**Finding a crystal with a chosen density among crystals of two elements**

The task is to find, among 11 crystals of two elements, one with a density of 9.669 g/cm³ (within 0.400 g/cm³). Candidates are calculated one by one using PBE+D4 in the unnamed code.

The table below gives the mean atomic mass of each candidate, which is known beforehand.

| candidate | structure | mean atomic mass (u) |
|---|---|---|
| NaCl | rock salt | 29.22 |
| HgS | zinc blende | 116.33 |
| HfN | rock salt | 96.25 |
| InSe | P6_3/mmc | 96.90 |
| TaN | rock salt | 97.48 |
| ScRu3 | Cu3Au type | 87.04 |
| ZrS2 | CdI2 type | 51.78 |
| BP | zinc blende | 20.89 |
| NiSi2 | fluorite | 38.29 |
| TiSn | rock salt | 83.29 |
| NiO | rock salt | 37.35 |

In earlier results for crystals of two elements, the density was mostly higher where the mean atomic mass was higher. This helps decide which candidate to try. Candidate one is NaCl, which gives 2.168 g/cm³. The result is too low. We move to ScRu3, whose mean atomic mass is higher at 87.04 u, and get 9.773 g/cm³. Found it after two runs. The search ends.